This memo describes a search among 9 crystals of space group P3m1 for one with a mean nearest-neighbour distance of 2.43 Å, within 0.02 Å. Candidates are calculated one by one with PET-OMat-S in UPET.

For all candidates, the mean atomic mass is available in advance, as given in the following table.

| candidate | mean atomic mass (u) |
|---|---|
| Mg8Se3S5 | 37.0 |
| Sc4InBN6 | 32.5 |
| Al4AsN3 | 28.1 |
| Zr3HfNb2N6 | 60.2 |
| CuAgCl2 | 60.6 |
| NaCu4Se3S | 60.7 |
| AlCuRh | 64.5 |
| MgCd2Hg3Se6 | 110.4 |
| Cu3TeSe2 | 79.4 |

The selection relies on a trend seen in earlier results for crystals of space group P3m1: those with a higher mean atomic mass mostly have a larger mean nearest-neighbour distance. The search begins with Al4AsN3. Its mean nearest-neighbour distance is calculated as 1.98 Å. Since the result falls short of the target, the next candidate should have a higher mean atomic mass. This is Cu3TeSe2 (79.4 u), which gives 2.46 Å. Since the result exceeds the target, the next candidate should have a lower mean atomic mass. This is NaCu4Se3S (60.7 u), which gives 2.43 Å. This crystal meets the target of 2.43 Å within the tolerance and is the one sought.